Which crystal has a band gap of 2.03 eV, within 0.20 eV? There are 9 crystals that contain magnesium to choose from. We calculate the band gap for one at a time, with r2SCAN+rVV10 in VASP 6.6.1. Before these calculations, the structures had been relaxed with PBE. For every candidate we already know the mean atomic mass. The table gives it.

| candidate | structure | mean atomic mass (u) |
|---|---|---|
| Mg6InSn | P4/mmm | 47 |
| MgRuAs2 | R3m | 69 |
| YMg2VO6 | Cc | 28 |
| Mg3TeSeS | P3m1 | 52 |
| LiMg6InO8 | P4/mmm | 25 |
| CeMgBiSb | P4/nmm | 124 |
| BaNa2MgN2O8 | P-3 | 26 |
| MgCd2SnS4 | Pmm2 | 62 |
| Mg2SiGeO6 | R3 | 25 |

Among crystals that contain magnesium, a higher mean atomic mass mostly goes with a smaller band gap. This is known from earlier results, and it guides our choice.

Start with Mg2SiGeO6. Its band gap is 5.09 eV. The value is above the target. The next candidate should have a higher mean atomic mass. We take MgRuAs2, whose mean atomic mass is 69 u. The result is 0.00 eV. Draw a straight line through the last two points. It meets the target near a mean atomic mass of 51 u. The closest remaining candidate is Mg3TeSeS (52 u). The result is 1.93 eV. This matches the target of 2.03 eV, so this crystal is the answer.